The task is to find, among 13 sheets that contain selenium, one whose minimum direct gap is 0.50 eV within 0.05 eV. The minimum direct gap comes from PBE+D3(BJ) calculations in the unnamed code, run for one candidate at a time. Earlier calculations give the mean nearest-neighbour distance for every candidate, listed below.

| candidate | form | mean nearest-neighbour distance (Å) |
|---|---|---|
| W2MoSeS5 | single layer | 2.418 |
| Sb4Te4SeS | 2 layers | 2.840 |
| MoSe2 | 2 layers | 2.528 |
| Hg3AsSe3SI | 3 layers | 2.526 |
| Ga4In2SeS5 | 2 layers | 2.405 |
| ZrSeS | single layer | 2.603 |
| In4TeSeS2 | 2 layers | 2.597 |
| Sb2TeSeS | 3 layers | 2.792 |
| GaSe | single layer | 2.461 |
| ZrHf2Se6 | 4 layers | 2.672 |
| Al2GaInTeSe3 | 4 layers | 2.497 |
| In2Se3 | single layer | 2.613 |
| MgSbSe3 | 3 layers | 2.561 |

Among sheets that contain selenium, a larger mean nearest-neighbour distance has mostly gone with a smaller minimum direct gap in earlier results, so the next candidate is chosen accordingly. Starting with W2MoSeS5, the calculated minimum direct gap is 1.79 eV. That is too high, so the next pick has a larger mean nearest-neighbour distance: Sb2TeSeS, with 2.792 Å. It gives 0.52 eV. That result is within the tolerance of the target, so this is the crystal the search was after.